Question: at which pressure does WMoS4 (P-6m2) reach a minimum optical phonon frequency of 37.64 cm⁻¹, to within 0.80 cm⁻¹? The answer comes from PBE+D3(BJ) calculations run in VASP. Runs exist for 0, 1.5, 3 and 6 GPa and for no other settings.

Starting at 6 GPa, we get 49.55 cm⁻¹. An extreme setting was tried first. The value there is too high. Only one direction is left open. Setting 3 GPa is run next. It yields 42.62 cm⁻¹.

Going by a straight line through the last two runs, the target should be at about 0.8 GPa. Running at the nearest setting, 1.5 GPa, gives 38.02 cm⁻¹. That meets the target: at 1.5 GPa the value is 38.02 cm⁻¹, after three runs.

Below is every run from this entry, sorted by when it was made.

```
pressure (GPa)  min. optical phonon at Γ (cm⁻¹)
6                                         49.55
3                                         42.62
1.5                                       38.02
```